### Screening crystals that contain titanium for a given formation energy

The task is to pick out, from 8 crystals that contain titanium, a crystal whose formation energy is -2.6014 eV/atom within 0.1000 eV/atom. Candidates are run one after another with PBE in ABINIT. Table of mean nearest-neighbour distances for the candidates, taken from earlier calculations:

| candidate | mean nearest-neighbour distance (Å) |
|---|---|
| TiGa2Ag (Heusler) | 2.793 |
| TiO2 (fluorite) | 2.090 |
| Hf3TiC4 (Pm-3m) | 2.293 |
| TiTa (P4/mmm) | 2.798 |
| TiTaAl9W (Fmm2) | 2.695 |
| TiSi2O6 (C2) | 1.651 |
| TiNi (P4/nmm) | 2.507 |
| TiO2 (rutile) | 1.958 |

For crystals that contain titanium, a larger mean nearest-neighbour distance has mostly gone with a higher formation energy in earlier results. This guides the choice here.

Run 1: TiGa2Ag, with a formation energy of -0.0753 eV/atom.

The value is too high, so the next pick has a smaller mean nearest-neighbour distance. TiO2 (fluorite), with 2.090 Å, gives -2.7474 eV/atom.

Since the last result is too low, tried Hf3TiC4 (a larger mean nearest-neighbour distance, 2.293 Å) and got -0.9286 eV/atom.

No crystal found. From what has been calculated, and from the rule the search followed, a suitable crystal ought to have a mean nearest-neighbour distance somewhere between 2.090 Å and 2.293 Å. None of the candidates not yet tried sits in that interval. The nearest value obtained was that of TiO2 (fluorite), -2.7474 eV/atom.